This section identifies which of 8 crystals that contain bromine reaches a refractive index of 2.033 to within 0.020. Each candidate is calculated in turn with r2SCAN+D3(BJ)-ATM in the unnamed plane-wave code. Earlier calculations provide the band gap of each candidate, listed as follows.

```
candidate,structure,band gap (eV)
LaBr2Cl,Pm,3.743
K2BrClO6,R3m,4.779
KBrO3,R3m,4.119
Au2BrCl,I4_1md,2.058
Au2IBr,I4_1md,2.176
NaBr,rock salt,5.062
C5Br4,P2_1/c,2.087
Cs2SeBr6,Fm-3m,2.035
```

Among crystals that contain bromine, a larger band gap mostly goes with a lower refractive index, according to earlier results. The search uses this trend.

The first candidate is C5Br4, with a calculated refractive index of 1.876.

Being below the target, the result calls for a smaller band gap. The next candidate, Cs2SeBr6 at 2.035 eV, gives 2.026.

This crystal is therefore the one sought, found after two runs.